Goal: among 12 crystals that contain sulfur, find one with a volume per atom of 27.9 Å³ within 0.4 Å³. The volume per atom is computed with r2SCAN in the unnamed code for one candidate after another.

The table below gives the known mean atomic mass of each candidate.

| candidate | mean atomic mass (u) |
|---|---|
| MgZnSiS4 (Imma) | 35 |
| ScAgSeS (R3m) | 66 |
| Tl2TeS4 (I4/m) | 95 |
| Ba2H3S6N (P-62m) | 40 |
| Lu3ZrS4 (Pm-3m) | 93 |
| Zn2CdSn3Se3S3 (P31m) | 78 |
| NaCdAgSiS4 (I-4) | 50 |
| Eu2TeS (P4/mmm) | 116 |
| LiCuS (P4_2/mmc) | 34 |
| Pb2Se3S (Fmm2) | 114 |
| Na4Mg2CS2 (P4/mmm) | 24 |
| AlWSeS3 (Amm2) | 64 |

My choice follows a trend from earlier results for crystals that contain sulfur: a higher mean atomic mass mostly means a larger volume per atom.

First run: MgZnSiS4, giving 18.8 Å³.

Since the result is below the target, I picked a crystal with a higher mean atomic mass: Tl2TeS4, at 95 u. It gives 27.9 Å³.

That matches the target of 27.9 Å³, and the search ends after two runs.